Using PET-OMAD-S in UPET, runs at several settings of pressure are made until the Debye temperature of Ta2C (CdI2 type) lies within 1 K of 394 K. Results can be obtained for 0, 3, 6 and 9 GPa, and for no other settings.

To begin, 0 GPa is tried, giving 374 K. Result of the first run: too low, at an extreme setting. That leaves the settings on one side only. Next: 3 GPa, which gives 380 K. From the last two runs, a linear estimate gives about 10.0 GPa. Of the settings available, 9 GPa is nearest: 394 K. Here the result meets the target of 394 K within the tolerance, and the search is finished.